For CdS (NiAs type), we seek the biaxial strain in the (11-20) plane at which the band gap comes to 0.352 eV within 0.010 eV, using PBE calculations in VASP. Calculations are available only at 0, +1, +2 and +3 %, so the answer must be chosen from these settings.

The first run, at +3 %, gives 0.286 eV. A value below the target at the extreme first setting leaves only the settings on one side. Of these, +2 % comes next and yields 0.357 eV. The result is within the tolerance, which ends the search after two runs. An interpolation between runs gives about +2.07 % as the setting for exactly 0.352 eV.